# Which of the crystals of space group R3 that contain tin has the wanted maximum zone-centre phonon frequency without LO shift

Our target is a maximum zone-centre phonon frequency without LO shift of 485 cm⁻¹, with a tolerance of 20 cm⁻¹, somewhere among 12 crystals of space group R3 that contain tin. We calculate the candidates one by one with PET-OMAD-S in UPET 0.3.1. We already have the mean atomic mass for all candidates, as listed here.

```
candidate	mean atomic mass (u)
Ru4Si3Sn	76
Li2MoSnO6	32
InAu4Sn	170
Ge3Sn3N8	49
Mg2GeSnSe6	71
CuAuSn2	124
Si13Sn	35
Zr3Sn3N8	53
Si3Sn3N8	39
Si5GeSnC5	33
Sn3TeSe3S2	87
MgZnSn2O6	42
```

For crystals of space group R3 that contain tin, earlier results suggest that the maximum zone-centre phonon frequency without LO shift is mostly lower when the mean atomic mass is higher. The choice of candidates follows this trend. Our first calculation, for Li2MoSnO6, gives a maximum zone-centre phonon frequency without LO shift of 823 cm⁻¹. Too high, so we choose a higher mean atomic mass. The next candidate is Ru4Si3Sn (76 u), which gives 406 cm⁻¹. From a straight line through the last two points, the target should lie near a mean atomic mass of 68 u. Among the remaining candidates, Mg2GeSnSe6 (71 u) is closest, and it yields 257 cm⁻¹. The result for Mg2GeSnSe6 moved away from the target, against the rule of thumb, so the mean atomic mass is not all that counts. The search goes on. Since the value is too low, we pick Si13Sn, whose mean atomic mass is lower at 35 u. The calculation gives 496 cm⁻¹. This crystal therefore meets the target of 485 cm⁻¹, and the search is complete after four runs.